For 10 crystals of three elements, the task is to find one whose shear modulus equals 42.42 GPa within 4.00 GPa, by calculating the shear modulus of single candidates in UPET with PET-OMAD-S.

The table below lists the volume per atom of the candidates, as determined in earlier calculations.

| candidate | structure | volume per atom (Å³) |
|---|---|---|
| AlGa4P5 | R3m | 20.18 |
| TaAsP | P4/mmm | 15.18 |
| ZrTiSi2 | Pmmm | 15.78 |
| ZnSiN2 | R-3m | 8.51 |
| LaYS2 | P4/mmm | 22.55 |
| Sc3AlN4 | Imm2 | 12.35 |
| NaInSi | P4/nmm | 24.39 |
| Ga2AsP | Pmn2_1 | 21.34 |
| In4SbAs3 | I-42m | 29.74 |
| Nb3C2N | P6_322 | 10.75 |

For crystals of three elements, earlier results indicate that the shear modulus is mostly lower where the volume per atom is larger. The candidates are chosen on this basis.

NaInSi was calculated first and yielded 13.57 GPa. As the last result is too low, Ga2AsP, with a smaller volume per atom (21.34 Å³), was calculated next and gave 40.49 GPa. The value falls within the tolerance, so the search was stopped at this crystal.